The aim was to find the share of Si replaced by Pb at which the lattice parameter c of Si3Ge5Sn2 (C2) reached 9.875 Å within 0.040 Å. This was determined from MACE-MPA-0 calculations in MACE 0.3.16. The grid of settings comprised 0, 33.3, 66.7 and 100 % only.

The initial setting was 33.3 %, giving 9.421 Å. A second run was needed to determine the direction, because the value was too low. At 100 % it gave 9.881 Å. With this result inside the tolerance, the search ended.